The question is which of 9 crystals that contain sulfur has a Fermi velocity of 1.928 ×10⁵ m/s, within 0.100 ×10⁵ m/s. The Fermi velocity is calculated for one candidate at a time with r2SCAN+rVV10 in VASP. All structures had been relaxed beforehand, with PBE+D3(BJ). The table below gives the known mean atomic mass of every candidate.

```
candidate    structure  mean atomic mass (u)
InS        zinc blende                 73.44
VS2          CdI2 type                 38.35
TaS2               R3m                 81.69
PdS2         CdI2 type                 56.85
NbS2               R3m                 52.34
TaS2              R-3m                 81.69
TiSeS              R3m                 52.97
VS2                R3m                 38.35
TaS2         CdI2 type                 81.69
```

The candidates were chosen with the help of a trend seen in earlier results for crystals that contain sulfur: where the mean atomic mass is higher, the Fermi velocity is mostly higher as well. For TaS2 (R3m), the first candidate, a Fermi velocity of 2.873 ×10⁵ m/s is calculated. Since the value is too high, a lower mean atomic mass is looked for. PdS2 (56.85 u) is chosen and gives 4.296 ×10⁵ m/s. With PdS2, the result moved away from the target instead of toward it. The mean atomic mass is evidently not all that counts, and further candidates are tried. With the result above the target, VS2 (R3m) is calculated next, as its mean atomic mass of 38.35 u is lower. This yields 1.930 ×10⁵ m/s. This crystal matches the target of 1.928 ×10⁵ m/s within the tolerance and is taken as the result of the search.